My question here is simple: what share of Li replaced by Na brings the volume per atom of Li3TlTe3 (Pm-3m) to 33.0 Å³, give or take 0.2 Å³? To find out, I ran PBEsol calculations in SIESTA. I could only run the calculations at 0, 33.3, 66.7 and 100 %, so the answer has to come from those settings.

I began with 100 %, which gives 34.3 Å³.

At the edge of the available range, the first setting gives a value above the target. The search is thus restricted to one side. Setting 66.7 % is tried next and yields 32.9 Å³.

This falls within the tolerance, and I stopped there.

An interpolation between the runs suggests that exactly 33.0 Å³ is reached near 69.1 %.